## Matching a required minimum optical phonon frequency within a set of crystals that contain gallium

Target: a minimum optical phonon frequency of 36 cm⁻¹, within 2 cm⁻¹, among 10 crystals that contain gallium. Each candidate is calculated with PET-OMAD-S in UPET 0.3.1, one after the other. For each candidate, the bulk modulus is already known from earlier calculations:

```
candidate          bulk modulus (GPa)
Ga2In3P5 (I-4m2)                 69.6
Y2GaSn2Bi (Amm2)                 61.2
Y3Sc2GaN6 (P3m1)                180.0
GaCd3N (Pm-3m)                   73.5
Ga4BAs5 (R3m)                    73.3
Ga2In2SbP3 (Cmm2)                62.4
Ga2InBi2As (Cm)                  43.1
Ga2AsN (P-4m2)                  103.9
Ga3In2N5 (R3m)                  153.9
GaIn3Te4 (Pmmm)                  46.8
```

Among crystals that contain gallium, a higher bulk modulus mostly goes with a higher minimum optical phonon frequency, according to earlier results. This guides the choice of candidates. Calculation of Ga2InBi2As comes first and gives 30 cm⁻¹. The result is too low, so the next candidate has a higher bulk modulus: GaIn3Te4, with 46.8 GPa. It gives 32 cm⁻¹. With the value too low, Y2GaSn2Bi follows, with a higher bulk modulus of 61.2 GPa. It yields 35 cm⁻¹. The value meets the target 36 cm⁻¹ within the tolerance, so this crystal is the result of the search.